Setting the biaxial strain in the (0001) plane to reach a chosen density in ZrVN2 (P-3m1)

At which biaxial strain in the (0001) plane does the density of ZrVN2 (P-3m1) come to 6.74 g/cm³? We accept results within 0.03 g/cm³. The calculations use SevenNet-l3i5 in SevenNet 0.13.0. Only the following settings are possible for the runs: -4.5, -3, -1.5 and 0 %.

The first run is at 0 %. It gives 6.53 g/cm³. It is known that stretching a crystal usually lowers its density. The current value is too low, so the next setting was -1.5 %. This run gave 6.66 g/cm³.

We draw a straight line through the last two results. It meets the target at about -2.4 %. So we run at -3 %, the closest available setting, and get 6.80 g/cm³. The settings -3 % and -1.5 % are neighbours. The target of 6.74 g/cm³ lies between their results. Neither result is within the tolerance. The closest one is -3 %, with 6.80 g/cm³. A straight line between the two results reaches the target at about -2.4 %.